# Search among films with (100) faces for a given ionisation energy

Target: ionisation energy of 8.0 eV, within 0.1 eV, among 10 films with (100) faces. Method PBEsol+D3(BJ), program GPAW 26.7.0, one candidate per run. Prior to these calculations, all structures had been relaxed with PBEsol. For reference, the band gap of each candidate, known from previous calculations, is tabulated here.

```
candidate       crystal structure    film  band gap (eV)
SiGeO4(100)                  C2/m  13.1 Å          0.162
GaIn2Sb3(100)               I-4m2   9.0 Å          0.493
SnSiO4(100)               P-42_1m   4.5 Å          2.631
GeO2(100)                P4_12_12   5.0 Å          3.592
AlIn2SbP2(100)               Imm2  10.5 Å          0.655
ZnSiO3(100)                  C2/m  17.6 Å          1.483
ZnCd2SeS2(100)               Imm2   8.1 Å          1.722
MgCdSe2(100)               Pmn2_1   8.5 Å          2.005
InAgSe2(100)               P4/nmm   7.9 Å          0.169
AlGa2P3(100)                I-4m2   7.7 Å          1.228
```

In earlier results for films with (100) faces, the ionisation energy is mostly higher where the band gap is larger. This was taken as a guide for the search among films with (100) faces.

For SiGeO4(100), taken first, the ionisation energy is found to be 6.2 eV. The value falls short of the target. A larger band gap is chosen, that of ZnCd2SeS2(100) (1.722 eV), giving 5.9 eV. Departure from the rule of thumb at ZnCd2SeS2(100): the result moved away from the target. More than the band gap is involved. The search is continued. To raise the value, GeO2(100) is calculated (band gap 3.592 eV, larger): 8.4 eV. Too high. Next is SnSiO4(100), whose band gap is smaller (2.631 eV). Result: 8.0 eV. The crystal sought is therefore this one. No further candidates were examined.